Si5Ge (P2/m): adjusting pressure to reach a chosen density

At which pressure does the density of Si5Ge (P2/m) come to 2.911 g/cm³, within 0.005 g/cm³? We answer this with PBEsol runs in VASP. The only settings we can calculate are 0, 1, 2 and 3 GPa.

At 0 GPa the calculation returns 2.883 g/cm³.
The current value is too low. Because pressure raises the density, the search continues with 1 GPa and gets 2.914 g/cm³.
The run at 1 GPa gives 2.914 g/cm³, which meets the target of 2.911 g/cm³. The search takes two runs.
Between the runs, interpolation places exactly 2.911 g/cm³ at roughly 0.90 GPa.